Finding a crystal with a set formation energy among crystals of space group I-4

Which of 8 crystals of space group I-4 has a formation energy of −2.474 eV/atom, within 0.090 eV/atom? I calculate the formation energy one candidate at a time with PBEsol in the unnamed code. I start from the mean nearest-neighbour distances of the candidates, which earlier calculations provide:

| candidate | mean nearest-neighbour distance (Å) |
|---|---|
| ZnCdSi2As4 | 2.405 |
| HfZnCu2Se4 | 2.419 |
| LiAgB2O4 | 1.674 |
| CdCuAgGeTe4 | 2.607 |
| ZrHfSiGeO8 | 1.788 |
| MnGaInTe4 | 2.670 |
| LiAl2AgS4 | 2.312 |
| BeCu2GeTe4 | 2.483 |

For crystals of space group I-4, earlier results show mean nearest-neighbour distance and formation energy mostly rising together: a larger mean nearest-neighbour distance usually means a higher formation energy. I pick candidates accordingly.

First, HfZnCu2Se4: −0.572 eV/atom.

That is too high, so I turn to a crystal with a smaller mean nearest-neighbour distance: ZrHfSiGeO8, at 1.788 Å. It gives −2.914 eV/atom.

Since the value falls short, I move to a larger mean nearest-neighbour distance and choose LiAl2AgS4 (2.312 Å). The result is −1.035 eV/atom.

Search ended without a match. The results and the guiding rule point to a mean nearest-neighbour distance between 1.788 Å and 2.312 Å, but none of the remaining candidates falls in that interval. Closest result: ZrHfSiGeO8, with −2.914 eV/atom.